Calculations with optB88-vdW in CP2K, carried out for one candidate at a time, are used to find which of 10 films with (110) faces has an ionisation energy of 5.111 eV within 0.080 eV. Each candidate's band gap has been determined in earlier calculations. The values are as follows.

```
candidate,crystal structure,film,band gap (eV)
Ta2O5(110),Cmmm,3.7 Å,2.9
YIrC2(110),Amm2,8.5 Å,0.3
SnS(110),Pnma,7.6 Å,1.2
ZnSnAs2(110),I-42d,4.1 Å,1.0
SrPbF4(110),–,"8 Å, Pb at the surface",4.5
PtI2(110),P2_1/c,10.3 Å,0.5
SrF2(110),–,"8 Å, Sr at the surface",5.6
BaSrF4(110),–,"8 Å, Ba at the surface",5.1
SrCaF4(110),–,"8 Å, Ca at the surface",5.7
CdO(110),zinc blende,9.1 Å,0.5
```

The choice of candidates rests on a trend seen in earlier results for films with (110) faces, where a larger band gap mostly comes with a higher ionisation energy. The search begins with SrCaF4(110), whose ionisation energy comes out as 7.123 eV. A result above the target calls for a crystal with a smaller band gap. The next candidate, ZnSnAs2(110) (1.0 eV), gives 5.154 eV. With its result inside the tolerance, this crystal is the one sought, and no further candidates are examined.